HSE06@PBE calculations in GPAW, one candidate at a time, are used to find which of 13 films with (100) faces reaches an ionisation energy of 5.34 eV within 0.20 eV. The underlying crystal structures were obtained by relaxation with PBEsol. Earlier calculations give the band gap of each candidate:

| candidate | crystal structure | film | band gap (eV) |
|---|---|---|---|
| AlIn2Sb3(100) | I-4m2 | 9.1 Å | 1.24 |
| BaSrH2Cl2(100) | – | 9 Å, Sr at the surface | 5.13 |
| Ga3AsP2(100) | Imm2 | 7.8 Å | 1.82 |
| MgCd2Se3(100) | I-4m2 | 10.7 Å | 2.46 |
| CaCdF4(100) | C2/m | 6.2 Å | 6.52 |
| Zn3Te2Se(100) | Imm2 | 6.3 Å | 2.48 |
| Ga3As2P(100) | I-4m2 | 7.9 Å | 1.67 |
| ZnO(100) | P4_2/mnm | 11.0 Å | 2.72 |
| Na5Br2Cl3(100) | C2/m | 18.2 Å | 5.66 |
| MgTa2O6(100) | P4_2/mnm | 4.7 Å | 5.33 |
| Pb5TeSe4(100) | C2/m | 12.6 Å | 1.10 |
| Zn2CdSeS2(100) | Imm2 | 3.9 Å | 3.34 |
| Zr3S2O4(100) | – | 8 Å, S at the surface | 2.52 |

Earlier results show that films with (100) faces with a larger band gap mostly have a higher ionisation energy. The selection follows this trend.

For MgCd2Se3(100), the first candidate, the ionisation energy is 6.40 eV. This is too high, so a crystal with a smaller band gap follows: AlIn2Sb3(100) (1.24 eV), giving 4.90 eV. Joining the last two results by a straight line gives a band gap of about 1.60 eV for the target. Ga3As2P(100), with 1.67 eV, is nearest and gives 5.43 eV. Ga3As2P(100) meets the target with 5.43 eV, after three runs.